We run CP2K with PBEsol on PbTiO3 (cubic perovskite) and change the pressure until the volume per atom lands on 11.84 Å³, within 0.03 Å³. The settings we can actually compute are 0, 2.5, 5, 7.5 and 10 GPa, and that is the full list.

The first run, at 2.5 GPa, gives 12.14 Å³. Right now we are too high. Here the physics helps: pressure lowers the volume per atom. That points us to 5 GPa, which gives 11.99 Å³. Fitting a straight line to the last two results, we land at roughly 7.5 GPa. The closest setting is 7.5 GPa, and there we get 11.85 Å³. That is within the tolerance, so we stop here after three runs.